To find the biaxial strain in the (010) plane at which AlGaPN (Pmm2) has a volume per atom of 15.62 Å³ (within 0.02 Å³), I ran a series of PBE calculations with VASP. Only -1, -0.5, 0, +0.5 and +1 % are available as settings for the runs.

Starting at −0.5 %, the calculation yields 15.41 Å³.

At this point the result is too low. We know that stretching a crystal usually gives it more volume, so the search moves to +0.5 %, and that run gives 15.62 Å³. This is close enough to the target of 15.62 Å³, and the search ends after two runs.